Goal: a band gap of 1.8 eV, to within 0.1 eV. The candidates are 16 crystals that contain zinc. LDA calculations in SIESTA are run for one at a time.

Known beforehand is the mean atomic mass of each candidate:

| candidate | structure | mean atomic mass (u) |
|---|---|---|
| NaScZn4N4 | P2/m | 38.5 |
| RbZn2AsSe | I-4m2 | 74.0 |
| Mg3ZnO4 | Pmmm | 25.3 |
| Zn4Te2SeS | Amm2 | 78.5 |
| Zn2CdTe3 | I-4m2 | 104.3 |
| TiZnBr6 | R-3 | 74.1 |
| K4ZnP2 | R-3m | 40.5 |
| MgZn3O4 | Pm | 35.6 |
| NaZnCO3F | P-6m2 | 23.9 |
| Zn3TeS2 | P3m1 | 64.6 |
| ZnCdO2 | P3m1 | 52.4 |
| ZnCoTe2 | R3m | 94.9 |
| ZnAg2GeS4 | I-4 | 60.2 |
| ZnPb5Se2S4 | Amm2 | 115.6 |
| MgZnGe4O10 | Amm2 | 33.8 |
| Zn3Pd | P-6m2 | 75.6 |

For crystals that contain zinc, earlier results help. When the mean atomic mass is higher, the band gap is mostly smaller. The choice follows this trend.

1. First up: ZnCoTe2, with a band gap of 0.0 eV.
2. This falls short. A lower mean atomic mass should help, so K4ZnP2 is tried. Its mean atomic mass is 40.5 u, its result 1.0 eV.
3. Below target, so the search turns to a lower mean atomic mass. NaZnCO3F has 23.9 u and gives 2.3 eV.
4. Linear estimate: mean atomic mass near 30.3 u. Of the remaining crystals, MgZnGe4O10 is closest (33.8 u). The calculation gives 1.8 eV.

The result matches 1.8 eV within the tolerance. The search among the crystals stops here.